The question was which of 8 crystals of the WC type had an elastic constant C44 of 196.6 GPa, within 2.0 GPa. We calculated the elastic constant C44 one candidate at a time, with PBEsol in SIESTA.

Here is the mean nearest-neighbour distance for each candidate, as known from earlier calculations.

\begin{tabular}{lr}
\hline
candidate & mean nearest-neighbour distance (Å) \\
\hline
WC & 2.195 \\
WGe & 2.573 \\
TaP & 2.519 \\
WSi & 2.515 \\
NbP & 2.527 \\
NbN & 2.221 \\
TaN & 2.218 \\
WP & 2.453 \\
\hline
\end{tabular}

We relied on a trend from earlier results for crystals of the WC type: a larger mean nearest-neighbour distance mostly came with a lower elastic constant C44.

Our first calculation was for WGe and gave an elastic constant C44 of 190.7 GPa. The value was too low. Next came NbP, a crystal with a smaller mean nearest-neighbour distance (2.527 Å), and it gave 196.8 GPa. So this was the crystal we had been looking for.